**Tuning the band gap of SnSe2 (CdI2 type) by uniaxial strain along z**

The question is which uniaxial strain along z brings the band gap of SnSe2 (CdI2 type) to 0.18 eV, within 0.01 eV. Each run uses PBE+D3(BJ) in the unnamed code. Available settings for runs: -3, -2.5, -2, -1.5, -1, -0.5, 0, +0.5, +1, +1.5, +2, +2.5 and +3 %, and none in between.

At 0 %, the result is 0.36 eV. Too high so far. With a single run the direction is unknown, so −1 % is tried next: 0.29 eV. A linear estimate from the last two runs puts the target near −2.57 %. The closest setting, −2.5 %, yields 0.18 eV. This is within tolerance of the target, 0.18 eV, and the search ends after three runs.